It is to be determined at which isotropic strain the minimum direct gap of BN (zinc blende) is 9.1 eV, with a tolerance of 0.1 eV. PBE calculations in the unnamed plane-wave code are used for this. Only the settings -5.06, -4, -1.83 and 0 % are available for the runs.

A first run was made at 0 %, giving 8.8 eV. The first run used an extreme setting and gave too low a value. The search can therefore proceed in one direction only, and −4 % is selected next. The result is 9.4 eV. According to a straight line through the last two points, the target lies at about −2.0 %. A run at the nearest setting, −1.83 %, yielded 9.1 eV. The tolerance is met, so the search is ended here.